Among 10 films with (100) faces, one with an ionisation energy of 6.9 eV is sought, within 0.1 eV. The candidates are calculated one by one with r2SCAN in VASP 6.6.1. The input structures had been relaxed with PBE.

The table below lists the band gap of each candidate. These values come from earlier calculations.

```
candidate         crystal structure                     film  band gap (eV)
ScAlO3(100)                    C2/m                   10.6 Å            3.3
CsClO3(100)                  Pmn2_1                    9.8 Å            5.8
In5AsP4(100)                  I-4m2                    8.5 Å            1.4
Cd3Hg2Te4Se(100)              I-4m2                    4.6 Å            1.7
Sn2SeS(100)                  Pmn2_1                    8.2 Å            1.2
Zr3S2O4(100)                      –    7 Å, S at the surface            1.7
AlGa2InO6(100)                    –  12 Å, In at the surface            2.8
MgSiN2(100)                  Pna2_1                   13.3 Å            2.6
ZrO2(100)                  P4_2/mnm                    7.4 Å            4.0
SiO2(100)                    rutile                   10.6 Å            5.3
```

The choice of candidate relies on earlier results for films with (100) faces. In those results, the ionisation energy is mostly higher where the band gap is larger.

1. Candidate one is SiO2(100). Its calculated ionisation energy is 9.1 eV.
2. This is too high. So a crystal with a smaller band gap is next: MgSiN2(100), with 2.6 eV. It gives 5.0 eV.
3. The linear estimate for the band gap is about 3.9 eV. Of the remaining crystals, ZrO2(100) is closest, at 4.0 eV. The value is 7.8 eV.
4. A linear estimate from the last two results points to a band gap near 3.6 eV. The closest remaining candidate is ScAlO3(100) (3.3 eV). Its result is 7.7 eV.
5. The value exceeds the target. The search moves to a smaller band gap. AlGa2InO6(100) has 2.8 eV and gives 6.9 eV.

This matches the target of 6.9 eV within the tolerance. The search ends with this crystal.